Looking for the biaxial strain in the (0001) plane that gives Ni4Pt (R-3m) a volume per atom of 12.024 Å³ (within 0.030 Å³). Using PBE in the unnamed code. We can compute at -2, -1, 0, +1 and +2 % and at no other settings.

First calculation at 0 % gives 12.177 Å³.

The result is too high. From physics, stretching a crystal usually gives it more volume. So the search goes to −2 %. It gives 11.858 Å³.

By a straight line through the last two points, the target lies at about −1.0 %. The run at −1 %, the closest setting available, gives 12.017 Å³.

This meets the target of 12.024 Å³. Done after three runs.

Table of runs, in order:

| strain (%) | volume per atom (Å³) |
|---|---|
| 0 | 12.177 |
| −2 | 11.858 |
| −1 | 12.017 |